MnCoNi6 (C2/m): strain normal to the plane against biaxial strain in the (001) plane

At what biaxial strain in the (001) plane does the strain normal to the plane of MnCoNi6 (C2/m) reach 0.5 %, within 0.1 %? To be settled by MEAM calculations in LAMMPS 22 Jul 2025. The available settings are -1, -0.5, +0.5 and +1 %. No runs are possible between or beyond them.

Began at +0.5 % and got -0.5 %. -1 % next, because the value is too low and a crystal that is stretched in a plane usually gets thinner across it. Result: 1.0 %. Drawing a straight line through the last two points puts the target near -0.50 %. The closest setting on offer is -0.5 %. Result: 0.5 %. Inside the tolerance, so search finished. Total: three runs.